The task: find one of 10 crystals of space group R3 that contain silicon whose bulk modulus is 210 GPa, within 2 GPa. We calculate candidates one by one with PET-OMat-S in UPET 0.3.1.

Earlier work gives us the formation energy for all candidates. The table collects them.

```
candidate,formation energy (eV/atom)
Si11Sn,0.0514
Co6NiPdSi8,-0.5370
Fe3RuSi4,-0.5164
FeCo3Si3Ge,-0.4652
CrPt3Si4,-0.4081
Ni4Si3Ge,-0.3231
Co3PtSi3Ge,-0.4279
Co3IrSi3Ge,-0.4828
Hf3Si3N8,-1.2107
V3NiSi4,-0.4271
```

Among crystals of space group R3 that contain silicon, a higher formation energy mostly goes with a lower bulk modulus, as earlier results show. This guides our next pick. First we calculate Co3IrSi3Ge. We get 201 GPa. The value falls short. We choose Co6NiPdSi8, whose formation energy of -0.5370 eV/atom is lower. The calculation yields 209 GPa. This crystal fits the target of 210 GPa. We end the search here.